### How the pressure controls the mean nearest-neighbour distance of SiC (P6_3mc)

For SiC (P6_3mc), where does the mean nearest-neighbour distance hit 1.883 Å, to within 0.001 Å, as we vary the pressure? We find out with MACE-MPA-0 in MACE 0.3.16. We're limited here, because the only settings available for a run are 0, 3, 6 and 9 GPa.

The first run is at 9 GPa, and it comes out at 1.876 Å.

What we have so far is too low. Physics helps here: pressure usually brings the atoms closer together. Following that, the next setting is 6 GPa, and it gives 1.883 Å. That is close enough, and with two runs made the search is finished.